# Which pressure gives Zn2AsI (P-6m2) the wanted volume per atom

Target: a volume per atom of 21.373 Å³ ± 0.040 Å³ for Zn2AsI (P-6m2), by adjusting the pressure. Calculations: PBEsol, VASP 6.6.1. Runs are only possible at the settings 0, 0.5, 1 and 2 GPa.

Starting at 0 GPa, the result is 21.731 Å³. So far the result is too high. It is known that pressure lowers the volume per atom, so 1 GPa is the next setting to try. It gives 21.350 Å³. This meets the target of 21.373 Å³ within tolerance, and the search ends after two runs in total. Between the runs, exactly 21.373 Å³ corresponds to about 0.940 GPa.